## Screening crystals that contain caesium for a given volume per atom

The aim is to find, among 11 crystals that contain caesium, one whose volume per atom equals 45.786 Å³ within 1.000 Å³. Candidates are calculated one at a time with SevenNet-l3i5, using SevenNet 0.13.0. The mean atomic mass of each candidate is already known and is listed below.

| candidate | structure | mean atomic mass (u) |
|---|---|---|
| CsRb3K2Br6 | Cmmm | 78.91 |
| Cs2AuPtO6 | Fm-3m | 75.39 |
| CsInSn2O6 | P4/mmm | 58.11 |
| CsKSn2Cl6 | P4/mmm | 62.21 |
| CsScTeSe | Pmm2 | 96.11 |
| Cs2SnPbBr6 | I4/mmm | 107.12 |
| CsLiTa2O6 | P4/mmm | 59.77 |
| CsRb3ICl3 | Pm-3m | 77.82 |
| CsPbIBr2 | P4/mmm | 125.36 |
| CsBiF4 | R-3m | 69.65 |
| CsYO2 | P6_3/mmc | 63.45 |

The choice of candidates follows a trend from earlier results for crystals that contain caesium: a higher mean atomic mass mostly comes with a larger volume per atom.

The first candidate is Cs2AuPtO6, with a calculated volume per atom of 15.565 Å³. To raise the result, we select Cs2SnPbBr6, with a higher mean atomic mass of 107.12 u. Its value is 42.246 Å³. This is below the target, so a crystal with a higher mean atomic mass is next: CsPbIBr2, with 125.36 u. It gives 46.097 Å³. The search is thus complete after three runs, with this crystal as the result.